**Selection of a crystal from point defects in crystals that contain aluminium by its defect formation energy**

The search is for a crystal among 12 point defects in crystals that contain aluminium whose defect formation energy is 0.4 eV within 0.1 eV. Calculations with PET-MAD-S 1.6 in UPET 0.3.1 are done for one candidate at a time. Values of maximum shift of a host atom known from earlier calculations are listed below for each candidate:

| candidate | crystal structure | defect | max. shift of a host atom (Å) |
|---|---|---|---|
| LaY3Al8 | P-4m2 | Y vacancy (next to 12 Al and 4 Y), cell of 23 atoms | 0.17 |
| Be2AlGaIr4 | R-3m | Be-on-Ga antisite, cell of 32 atoms | 0.06 |
| Al3GaSbAs3 | R3m | As-on-Al antisite, cell of 32 atoms | 0.11 |
| TaAl6Cu2Mo2 | Cm | Cu-on-Al antisite (next to 5 Al, 3 Cu, 2 Mo and 2 Ta), cell of 33 atoms | 0.21 |
| SrAl2Si2 | P-3m1 | Sr interstitial, cell of 31 atoms | 0.22 |
| Al2Cu | I4/mcm | Al-on-Cu antisite, cell of 24 atoms | 0.09 |
| TiAl6W | Cmmm | Al vacancy (site 3 of 3), cell of 31 atoms | 0.08 |
| AlGaPN | Pmm2 | Ga-on-P antisite, cell of 32 atoms | 0.41 |
| Al2BiSb | P-4m2 | Al vacancy, cell of 31 atoms | 0.36 |
| MgAl3 | Cmmm | Mg vacancy, cell of 31 atoms | 0.16 |
| Al5CuWMo | P4/mmm | W vacancy, cell of 31 atoms | 0.15 |
| GaAlSb2 | Cm | Ga vacancy, −1% biaxial strain in the (11-20) plane, cell of 31 atoms | 0.31 |

Earlier results for point defects in crystals that contain aluminium indicate that those with a larger maximum shift of a host atom mostly have a higher defect formation energy, and the choice was guided by this. The search begins with the Be-on-Ga antisite in Be2AlGaIr4. Its defect formation energy comes out as 0.1 eV. This is too low, so a crystal with a larger maximum shift of a host atom is taken next: the Al-on-Cu antisite in Al2Cu, with a maximum shift of a host atom of 0.09 Å. It gives 0.4 eV. This crystal meets the tolerance and is the one that was looked for.